Which of 9 crystals of space group I-4m2 has a density of 5.74 g/cm³, within 0.05 g/cm³? The density is calculated with rSCAN in VASP 6.6.1, one candidate at a time.

The mean atomic mass of each candidate is already known and is listed below.

| candidate | mean atomic mass (u) |
|---|---|
| AlIn2Sb3 | 103.65 |
| Y2AsPO8 | 34.31 |
| GeBiSbS4 | 75.94 |
| GeBiSbTe4 | 130.54 |
| In3Sb2As | 110.48 |
| Ga5AsP4 | 54.74 |
| GeSb2Se4 | 90.29 |
| Ti4CN | 36.25 |
| AlIn2P3 | 58.26 |

Earlier results for crystals of space group I-4m2 show that those with a higher mean atomic mass mostly have a higher density, which helps guide the choice.

The search opens with GeBiSbTe4, and the result is 6.62 g/cm³. Too high, so the next pick has a lower mean atomic mass. That is GeSb2Se4, at 90.29 u, and it comes out at 5.74 g/cm³. This is the crystal we were looking for, found after two runs.